Finding the biaxial strain in the (001) plane that gives ZrHfO4 (P-4m2) its wanted maximum zone-centre phonon frequency without LO shift

This search asks at which biaxial strain in the (001) plane ZrHfO4 (P-4m2) reaches a maximum zone-centre phonon frequency without LO shift of 621.8 cm⁻¹, within 3.0 cm⁻¹. VASP with PBE supplies the values. The available runs use -1.6, -0.8, 0, +0.8 and +1.6 %, and nothing lies in between.

At 0 %, the first calculation yields 640.3 cm⁻¹. This is too high, and a single run does not show which way to go. A second run at −0.8 % gives 657.4 cm⁻¹. Drawing a straight line through the last two results, we expect the target at about +0.87 %. The closest setting we can use is +0.8 %, which yields 622.9 cm⁻¹. This meets the target of 621.8 cm⁻¹ within the tolerance, after three runs in total.

We now gather the runs described so far into one table, keeping the order in which they are carried out.

| strain (%) | max. phonon at Γ, no LO shift (cm⁻¹) |
|---|---|
| 0 | 640.3 |
| −0.8 | 657.4 |
| 0.8 | 622.9 |